## Identification of a crystal of prescribed formation energy among crystals of space group P4/mmm

To find which of 10 crystals of space group P4/mmm has a formation energy of −0.719 eV/atom within 0.020 eV/atom, calculations with rVV10 in VASP were carried out candidate by candidate. The candidates are listed below together with their mean nearest-neighbour distance, as determined in earlier calculations.

| candidate | mean nearest-neighbour distance (Å) |
|---|---|
| CdPbSe2 | 3.02 |
| Hg2SeS | 2.88 |
| Al4Ni3Rh | 2.52 |
| AlAuO2 | 2.04 |
| Al4Ni3Pd | 2.54 |
| GeSnSe2 | 2.98 |
| Al4Ni3Pt | 2.54 |
| GeSnTe2 | 3.15 |
| CdGeSe2 | 2.88 |
| CdSnSe2 | 2.97 |

In the search, use was made of the tendency, seen in earlier results for crystals of space group P4/mmm, of a larger mean nearest-neighbour distance to go mostly with a higher formation energy.

The search was begun with AlAuO2, for which −1.289 eV/atom was obtained. This result is too low, so a candidate with a larger mean nearest-neighbour distance was taken next: Al4Ni3Pd, with a mean nearest-neighbour distance of 2.54 Å. It gave −0.692 eV/atom. By a linear estimate from the two latest results, the target corresponds to a mean nearest-neighbour distance of about 2.52 Å. The closest remaining candidate, Al4Ni3Rh at 2.52 Å, yielded −0.733 eV/atom. Since the result corresponds to the target of −0.719 eV/atom, this crystal was taken as the one sought.